Among 13 crystals that contain niobium, the one with a formation energy of -0.8383 eV/atom, within 0.0500 eV/atom, is sought. Candidates are calculated one after another with PET-OMat-S, using UPET 0.3.1. The candidates and their known mean atomic mass are listed below.

```
candidate          mean atomic mass (u)
HfNbW2C3 (R3m)                    96.44
TaNbAsP (Cm)                      94.94
NbAlNi2 (Heusler)                 59.32
NbGa3 (I4/mmm)                    75.52
Nb4Sn3 (I4/mmm)                  103.96
HfTaNb2N4 (P-6m2)                 75.16
Zr2TiNbN2 (Amm2)                  58.54
TaNbSb2 (Cm)                     129.34
TiNbRuN3 (P3m1)                   47.31
NbAl2Co (P4/mmm)                  51.45
Ta3Nb3C2N4 (Cm)                   75.13
NbInBi (Cc)                      138.90
NbAs2 (I4/mmm)                    80.92
```

In selecting candidates, use was made of the observation that crystals that contain niobium with a higher mean atomic mass mostly have a higher formation energy, according to earlier results.

Starting with TaNbSb2, the calculated value is -0.0324 eV/atom.

Since the result is too high, Ta3Nb3C2N4 is chosen next for its lower mean atomic mass of 75.13 u. Its calculated value is -0.8450 eV/atom.

This crystal is therefore the one sought.